# Identification of a crystal with a specified density of states near the Fermi level among crystals of space group P4/mmm that contain silicon

Among 8 crystals of space group P4/mmm that contain silicon, a crystal with a density of states near the Fermi level of 0.19 states/eV per atom (tolerance 0.02 states/eV per atom) was sought. Each candidate was calculated in turn with PBEsol in SIESTA 5.4.2.

Values of volume per atom for all candidates, taken from previous calculations, were as follows.

\begin{tabular}{lr}
\hline
candidate & volume per atom (Å³) \\
\hline
ZnAl2SiO6 & 9.66 \\
CoNiSi4 & 12.76 \\
Sc2ZnSi & 17.48 \\
Nb2SiN & 13.68 \\
Nb2SiC & 13.87 \\
ZnIn2SiO6 & 10.31 \\
TiNiSi2 & 12.49 \\
ZnGa2SiO6 & 9.97 \\
\hline
\end{tabular}

For crystals of space group P4/mmm that contain silicon, earlier results indicated that the density of states near the Fermi level was mostly higher where the volume per atom was larger. The search made use of this.

1. Run one was done for ZnAl2SiO6 and gave 0.15 states/eV per atom.
2. The value was below the target. ZnIn2SiO6 followed, with a larger volume per atom of 10.31 Å³, and yielded 0.13 states/eV per atom.
3. Against expectation from the volume per atom, the result for ZnIn2SiO6 moved away from the target. The search was continued. Since the value fell short of the target, CoNiSi4 was chosen for its larger volume per atom of 12.76 Å³. The result was 0.18 states/eV per atom.

The requirement was met, and no further crystals were examined.